### Tuning the density of ScGe (Cmcm) through the biaxial strain in the (100) plane

The aim of this part of the work was to locate the biaxial strain in the (100) plane for which the density of ScGe (Cmcm) equals 5.300 g/cm³ within a tolerance of 0.007 g/cm³. The calculations were carried out with PBEsol in VASP. Since runs are possible only at -1, -0.5, 0, +0.5 and +1 %, the answer is restricted to these values.

An initial calculation at 0 % yields 5.251 g/cm³. It is known that stretching a crystal usually lowers its density. As the current result was too low, this pointed to -1 % as the next setting, and the run there gave 5.318 g/cm³. From a linear estimate through the previous two runs, the target should lie at about -0.73 %. The closest setting that can be used is -0.5 %, and it gives 5.285 g/cm³. The search closed without success. Of the two adjacent settings -1 % and -0.5 %, whose results enclose the target of 5.300 g/cm³, -0.5 % comes nearer with 5.285 g/cm³, but still lies outside the tolerance, as does the other. Interpolating linearly between them gives about -0.73 % for the target.

For completeness, every run discussed in this section is collected in the following table, arranged in the order in which it was carried out.

| strain (%) | density (g/cm³) |
|---|---|
| 0 | 5.251 |
| -1 | 5.318 |
| -0.5 | 5.285 |